The search covers 9 crystals of space group R3c for a formation energy of -0.928 eV/atom ± 0.070 eV/atom. Each candidate is calculated separately with r2SCAN+D3(BJ)-ATM in the unnamed plane-wave code. Earlier calculations provide the following volumes per atom for the candidates.

```json
[
  {"candidate": "ScGaO3", "volume per atom (Å³)": 10.534},
  {"candidate": "LiTaO3", "volume per atom (Å³)": 10.426},
  {"candidate": "ZnSiO3", "volume per atom (Å³)": 8.324},
  {"candidate": "ScAlO3", "volume per atom (Å³)": 9.687},
  {"candidate": "ZnGeO3", "volume per atom (Å³)": 9.427},
  {"candidate": "LiTaSe3", "volume per atom (Å³)": 21.701},
  {"candidate": "AlInO3", "volume per atom (Å³)": 10.103},
  {"candidate": "LiNbS3", "volume per atom (Å³)": 19.147},
  {"candidate": "LiTaS3", "volume per atom (Å³)": 18.816}
]
```

The choice is guided by earlier results for crystals of space group R3c: where the volume per atom is larger, the formation energy is mostly higher as well.

AlInO3 is calculated first and gives -2.557 eV/atom. The value is too low. LiNbS3, whose volume per atom is larger at 19.147 Å³, gives -1.177 eV/atom. A straight line through the last two results puts the target at a volume per atom of about 20.779 Å³. Closest among those left is LiTaSe3 (21.701 Å³), which gives -0.930 eV/atom. This is close enough to -0.928 eV/atom. The crystal sought has been found after three runs.